# LiAg3 (Cu3Au type): finding the share of Ag replaced by In that gives a chosen volume per atom

We seek the share of Ag replaced by In at which the volume per atom of LiAg3 (Cu3Au type) comes to 19.8 Å³, within 0.3 Å³. Each run is a calculation with r2SCAN in VASP. Runs are possible at 0, 66.7, 83.3 and 100 % and at no other setting.

The search starts at 0 %, where the value is 16.5 Å³. With the first run at the edge of the range and its value too low, one side of the range is closed. The next run is at 83.3 %. Its value is 21.3 Å³. The last two runs define a straight line. It meets the target at roughly 57 %, so the next run is at 66.7 %. The value is 19.9 Å³. This meets the target of 19.8 Å³ within the tolerance. The search stops after three runs.